**Worked example: tuning the volume per atom of CoSi2 (fluorite) through the biaxial strain in the (001) plane**

For CoSi2 (fluorite), we look for the biaxial strain in the (001) plane at which the volume per atom comes to 12.67 Å³, allowing a deviation of 0.02 Å³. Each run uses PET-OMAD-S in UPET. Calculations are available only at the following settings: -1.5, -0.75, 0, +0.75 and +1.5 %.

We begin at -0.75 % and obtain 12.41 Å³. So far the result is too low. We know that stretching a crystal usually gives it more volume. Following that, the next run uses 0 % and yields 12.50 Å³. A straight line through the last two runs reaches the target at about +1.42 %. The nearest available setting is +1.5 %, which gives 12.67 Å³. This is within the tolerance, so the search ends.